Biaxial strain in the (001) plane as a control on the minimum direct gap of CdMoTeO6 (P-42_1m)

This search looks for the biaxial strain in the (001) plane that brings the minimum direct gap of CdMoTeO6 (P-42_1m) to 4.536 eV within 0.010 eV. All runs use HSE06@PBE in GPAW. Before these calculations, all structures were relaxed with rev-vdW-DF2. Only the settings -4.5, -3, -1.5 and 0 % were available for the runs.

A first run is made at −4.5 % and gives 4.428 eV.

With the first setting already at the limit of the range and its result too low, every remaining candidate lies on one side. Next in line is −3 %, with a result of 4.534 eV.

Here the target of 4.536 eV is met within the tolerance, after two runs in total.